The question is at which biaxial strain in the (001) plane the density of GaAs (zinc blende) reaches 5.02 g/cm³, within 0.01 g/cm³. I answer it with PW91 calculations in SIESTA 5.4.2. I can run the calculation at -2.4, -1.6, -0.8 and 0 % and at no other setting.

My first setting was 0 %, which gives 4.97 g/cm³.
Status: the value is too low. From physics, stretching a crystal usually lowers its density. I therefore ran -1.6 % next, which returned 5.07 g/cm³.
A straight line through the last two runs reaches the target at about -0.80 %. The nearest available setting is -0.8 %, which gives 5.02 g/cm³.
That is within tolerance, so I stopped there.